This part asks at which biaxial strain in the (0001) plane the volume per atom of Co3CuAg2 (P3m1) comes to 13.712 Å³, with a tolerance of 0.020 Å³. To answer this, calculations were run with EAM in LAMMPS. Only a fixed set of settings is available for the runs, namely -1.6, -0.8, 0, +0.8 and +1.6 %.

The first run, at 0 %, gives 13.483 Å³. Because stretching a crystal usually gives it more volume, and the value at this point is too low, it makes sense to move to +0.8 %. This run gave 13.602 Å³. A straight line through the last two runs reaches the target at about +1.54 %. The nearest setting available is +1.6 %, which gives 13.720 Å³. The result is within the tolerance, so the search is complete after three runs.